For Hf9W4S (P6_3/mmc), the biaxial strain in the (0001) plane giving a density of 14.382 g/cm³ within 0.020 g/cm³ is sought by calculation (MACE-MPA-0, MACE). The calculations can be done at -2, -1, 0, +1 and +2 % and at no other settings.

At 0 % the first run gives 14.166 g/cm³. So far the value is too low. The next run uses -1 %, chosen because stretching a crystal usually lowers its density. It gives 14.284 g/cm³.

Straight-line estimate: -1.8 %. Next run at the nearest available setting, -2 %. Result 14.393 g/cm³. That meets the target 14.382 g/cm³ within tolerance. Search stopped after three runs.